At what share of Si replaced by Ge does Si (P6_3/mmc) have a density of 5.2 g/cm³, within 0.1 g/cm³? Calculations with LDA in CP2K 2026.2 answer this. Of all possible settings, only 0, 12.5, 50, 87.5 and 100 % are covered by calculations.

The first run, at 12.5 %, gives 2.8 g/cm³.

Too low, and with only one point the trend is unknown. A run at 87.5 % gives 5.2 g/cm³.

With that, the result lies within the tolerance, and the search stops after two runs.